**Finding the pressure that gives BaZr3O6 (R32) a desired lattice parameter a**

To find out which pressure gives BaZr3O6 (R32) a lattice parameter a of 5.84 Å, within 0.01 Å, we carry out a series of LDA calculations in SIESTA. Calculations are available only at the following settings: 0, 5, 10 and 15 GPa.

Starting at 0 GPa, the result is 5.93 Å. With the result too high, we can rely on a simple physical fact: pressure usually shortens the lattice parameters. The setting that this suggests next is 5 GPa, and it gives 5.90 Å.

The last two runs, joined by a straight line, suggest about 15.0 GPa. We therefore try 15 GPa, the nearest available setting, which gives 5.84 Å. This is close enough to 5.84 Å to end the search, which took three runs in total.